The question is what biaxial strain in the (001) plane brings the mean nearest-neighbour distance of Os2Bi2O7 (Fd-3m) to 2.075 Å, give or take 0.001 Å. It is settled by r2SCAN calculations in VASP. Runs are possible only at -0.75, 0, +0.75 and +1.5 %.

The first run, at 0 %, gives 2.071 Å. The value so far is too low. Since stretching a crystal usually moves its atoms apart, the next setting is +1.5 %, on the side this points to. It gives 2.078 Å. A straight line through the last two runs reaches the target at about +0.86 %. The nearest available setting, +0.75 %, gives 2.075 Å. The result is within the tolerance. The search is complete after three runs.

Summary of every run, earliest first.

```json
[
  {"strain (%)": 0, "mean nearest-neighbour distance (Å)": 2.071},
  {"strain (%)": 1.5, "mean nearest-neighbour distance (Å)": 2.078},
  {"strain (%)": 0.75, "mean nearest-neighbour distance (Å)": 2.075}
]
```